Which of these 10 crystals of space group Pmn2_1 has a Young's modulus of 262.7 GPa, within 8.0 GPa? We calculate the Young's modulus one candidate at a time with PET-OMAD-S in UPET.

Earlier calculations already give the volume per atom of each candidate, listed below.

| candidate | volume per atom (Å³) |
|---|---|
| Cd2SeS | 26.4 |
| WBiP | 20.5 |
| Ge7Sn | 24.2 |
| In2SbAs | 31.3 |
| In2AsP | 26.8 |
| NbWC | 12.9 |
| Ge3C | 16.8 |
| FeSeS | 14.4 |
| TiNbN | 12.6 |
| WBiAs | 21.6 |

In earlier results for crystals of space group Pmn2_1, those with a larger volume per atom have tended to show a lower Young's modulus, and we use that to choose the next candidate.

1. Starting with Ge7Sn, we get a Young's modulus of 84.8 GPa.
2. Since we fell short, the next candidate is TiNbN, whose volume per atom is smaller at 12.6 Å³. It comes out at 258.3 GPa.

So this is the crystal we were looking for, and the search ends after two runs.